**Finding a crystal with a chosen formation energy among crystals of space group I4/mmm**

The goal is to find which of 12 crystals of space group I4/mmm has a formation energy of -0.38 eV/atom, within 0.08 eV/atom. The formation energy is calculated with LDA in VASP, one candidate at a time. The table below lists the mean nearest-neighbour distance of each candidate. These values come from earlier calculations.

| candidate | mean nearest-neighbour distance (Å) |
|---|---|
| VCo2Si2 | 2.281 |
| Zr2HfC3 | 2.301 |
| Nb2VB3 | 2.181 |
| Au3Pt | 2.813 |
| Nb4N3 | 2.145 |
| Th2TeN2 | 2.562 |
| NbAs2 | 2.736 |
| Sr4Cr2WMoO12 | 2.052 |
| Ge5SeS4 | 2.624 |
| Ge2SnTeSe2 | 2.747 |
| SrAl2Ag2 | 2.750 |
| Hg2SnTeSe2 | 2.806 |

We use a trend to guide the search. For crystals of space group I4/mmm, earlier results link a larger mean nearest-neighbour distance to a higher formation energy in most cases. The first crystal to be calculated is Au3Pt. It gives 0.03 eV/atom. The value lies above the target. A crystal with a smaller mean nearest-neighbour distance is therefore next. This is Ge5SeS4, at 2.624 Å. The result is -0.32 eV/atom. The result lies within the tolerance. This crystal is the answer, found after two runs.